**Search over strain along the line at right angles to a shortest lattice vector under uniaxial stress for the target mean nearest-neighbour distance of VMoS4 (single layer)**

The question is which strain along the line at right angles to a shortest lattice vector under uniaxial stress gives VMoS4 (single layer) a mean nearest-neighbour distance of 2.3730 Å, within 0.0006 Å. It was answered by calculations with r2SCAN in GPAW. Bear in mind that we can only look at -1, 0, +1 and +2 %, since those are the settings for which runs can be done here.

Starting from 0 %, the first result is 2.3657 Å. The value so far is too low. Since stretching a crystal usually moves its atoms apart, the next setting to try is +2 %, which gives 2.3730 Å. That meets the target within the tolerance, which ends the search after two runs.